At which share of Ru replaced by Rh does the Drude plasma energy of AlRu (CsCl type) reach 5.42 eV, within 0.08 eV? This was determined with PBE calculations in VASP. Only the settings 0, 33.3, 66.7 and 100 % were accessible in the calculations.

The first run, at 66.7 %, gives 5.20 eV. One value that is too low does not indicate how the setting should change, so 0 % is tried next and gives 7.60 eV. Since the results at 0 % and 66.7 % bracket the target, 33.3 % is tried next. It gives 5.59 eV. No available setting meets the target. Between the neighbouring settings 33.3 % and 66.7 % the results bracket 5.42 eV, but both lie outside the tolerance. Linear interpolation gives about 48 % for the target, and the closest result is that of 33.3 %, at 5.59 eV.

The table below collects every run from the preceding text, in the order of execution.

| share replaced (%) | Drude plasma energy (eV) |
|---|---|
| 66.7 | 5.20 |
| 0 | 7.60 |
| 33.3 | 5.59 |